Finding the right band gap among crystals that contain lead

The task: among 12 crystals that contain lead, find one whose band gap is 3.872 eV, within 0.100 eV. We run PBE0@PBE in GPAW 26.7.0 for one crystal at a time. The structures used here come from an earlier relaxation with LDA. Each candidate comes with a known mean atomic mass, listed here:

| candidate | mean atomic mass (u) |
|---|---|
| SnPbBi2O6 (R3) | 84.0 |
| BaSn2PbO6 (P4/mmm) | 67.8 |
| Cs2GePbI6 (Pmc2_1) | 130.7 |
| LaNbPb2O6 (Pmm2) | 74.2 |
| CsPbBr2F (P4/mmm) | 103.8 |
| K2WPbF12 (Cmmm) | 43.6 |
| CsPbBr3 (I4/mcm) | 116.0 |
| HgPbS2 (R3m) | 118.0 |
| BaZr2PbO6 (P4/mmm) | 62.3 |
| BaHf2PbO6 (P4/mmm) | 79.8 |
| SrHf2PbO6 (Amm2) | 74.8 |
| Cs2SnPbI6 (Pmc2_1) | 135.3 |

We can lean on earlier results for crystals that contain lead. In those, crystals with a higher mean atomic mass mostly had a smaller band gap. The choice follows this trend. Our first calculation is for SrHf2PbO6. It gives 5.894 eV. The result is too high. We move to a higher mean atomic mass and take HgPbS2 (118.0 u). It gives 2.083 eV. Using a straight line through the last two results, we aim for a mean atomic mass near 97.7 u. The best match left is CsPbBr2F, at 103.8 u. It gives 3.037 eV. The linear estimate from the last two results is a mean atomic mass of about 91.4 u. SnPbBi2O6, at 84.0 u, is the nearest one left. Its result is 3.848 eV. So the search ends here, after four runs. This is the crystal we wanted.